We screened 13 crystals that contain zinc for a longitudinal speed of sound of 6.3 km/s, within 0.1 km/s, by calculating one candidate at a time with LDA in SIESTA. The following table lists the candidates together with their volume per atom, taken from earlier calculations.

| candidate | structure | volume per atom (Å³) |
|---|---|---|
| Zn3CdO4 | Pm-3m | 10.30 |
| ZnCd3Se4 | Cm | 26.06 |
| Zn3TeS2 | P3m1 | 21.14 |
| ZnCdO2 | P3m1 | 13.38 |
| Zn2AlAgS4 | I-42m | 19.67 |
| ZnCd3Te2S2 | Cmm2 | 26.38 |
| ZnCdHgTe3 | P3m1 | 30.72 |
| ZnPd | P4/mmm | 13.17 |
| YZn | R-3m | 22.87 |
| Zn6TeS5 | P31m | 20.26 |
| ZnCd2F6 | P-3m1 | 11.64 |
| ZnSnO3 | R32 | 11.19 |
| Zn3Pd | P-6m2 | 13.36 |

The selection relied on a trend observed earlier for crystals that contain zinc: where the volume per atom was larger, the longitudinal speed of sound was mostly lower. The first candidate was Zn2AlAgS4, with a calculated longitudinal speed of sound of 5.3 km/s. To raise the result, we selected ZnCd2F6, whose volume per atom of 11.64 Å³ was smaller, and obtained 5.2 km/s. The calculation for ZnCd2F6 departed from the rule of thumb and moved the result away from the target, showing that more than the volume per atom mattered. We continued the search. As the result was too low, Zn3CdO4 followed, with a smaller volume per atom of 10.30 Å³. It gave 6.3 km/s. The candidate Zn3CdO4 met the target of 6.3 km/s with 6.3 km/s, after three runs.